# Finding the pressure that gives HgPb2Se3 (P-3m1) a chosen lattice parameter a

Suppose we need the lattice parameter a of HgPb2Se3 (P-3m1) to be 4.2821 Å, to within 0.0060 Å. At which pressure does that happen? Calculations with PBE in VASP can tell us. For this question, the allowed settings are 0, 1.5, 3 and 6 GPa. A run at any other setting is not possible.

The first calculation, at 0 GPa, gives 4.3237 Å. So far the value is too high. Since pressure usually shortens the lattice parameters, the next setting should lie on the side this points to, so we try 3 GPa. It gives 4.2534 Å. A straight line through the last two runs reaches the target at about 1.8 GPa. The nearest available setting is 1.5 GPa, which gives 4.2859 Å. This result is close enough to the target of 4.2821 Å, and the search stops here after three runs.